The question here is at which pressure the volume per atom of ScAs (rock salt) reaches 20.26 Å³, within 0.08 Å³. Calculations with PBE in VASP 6.6.1 answer it. One thing to be aware of is that the setting cannot be varied freely. Runs are possible at 0, 2, 4 and 8 GPa and at no other values.

The first run, at 0 GPa, gives 20.67 Å³.

The current result is too high, and pressure lowers the volume per atom. Putting those two together, the next setting to try was 2 GPa. It gave 20.22 Å³. Since this is within the tolerance, the search is finished, with two runs in total.